Target: density of Si2GeO6 (C222) at 2.97 g/cm³ ± 0.01 g/cm³. Variable: pressure. Method r2SCAN, program VASP. Runs are available only at 0, 3, 6, 9 and 12 GPa.

Start at 0 GPa. Result: 2.84 g/cm³. Because pressure raises the density, a value that is too low calls for a step toward 3 GPa. Run at 3 GPa: 2.90 g/cm³. From a linear fit to the last two runs, target near 6.5 GPa. Closest setting 6 GPa gives 2.97 g/cm³. That meets the tolerance. No further runs needed.